Determination of the pressure that gives TiTaSi3Ge (C2) the required mean nearest-neighbour distance

The aim is to find the pressure at which the mean nearest-neighbour distance of TiTaSi3Ge (C2) reaches 2.550 Å, within 0.001 Å. This is determined by calculations with PBEsol in GPAW. The set of admissible settings is restricted to 0, 1.5, 3, 4.5 and 6 GPa.

A first calculation is carried out at 6 GPa. It gives 2.535 Å.

At this stage the result is too low. It is known that pressure usually brings the atoms closer together. The search therefore moves to 4.5 GPa, where the calculated value is 2.541 Å.

The last step went in the right direction but not far enough, so the next run is made further on, at 3 GPa. It gives 2.546 Å.

From the last two points, a linear estimate puts the target at roughly 1.8 GPa. Using 1.5 GPa, the nearest available setting, the calculation gives 2.552 Å.

Since 1.5 GPa and 3 GPa are neighbours and their results fall on either side of 2.550 Å without meeting the tolerance, no further setting remains to be tried. Of the two, 1.5 GPa comes closest, with 2.552 Å. Interpolating linearly gives an estimate of about 2.0 GPa.

For reference, all runs described above are summarised below in chronological order.

| pressure (GPa) | mean nearest-neighbour distance (Å) |
|---|---|
| 6 | 2.535 |
| 4.5 | 2.541 |
| 3 | 2.546 |
| 1.5 | 2.552 |